Finding the strain along [010] under uniaxial stress that gives TaMo3S8 (Imm2) its desired uniaxial stress

At which strain along [010] under uniaxial stress does the uniaxial stress of TaMo3S8 (Imm2) reach -0.7 GPa, within 0.1 GPa? Calculations with PBE+D3(BJ) in VASP 6.6.1 are used to answer this question. Calculations are available only at the following settings: -1, -0.5, +0.5 and +1 %.

An initial run is made at -0.5 %, and it gives -0.4 GPa. It is well established that more stretching needs more tensile stress. As the current result was too high, the setting -1 % was the sensible next choice, and it returned -0.8 GPa. That is close enough to the target of -0.7 GPa, so the search stops after two runs. For exactly -0.7 GPa, interpolation between the runs gives a setting of about -0.875 %.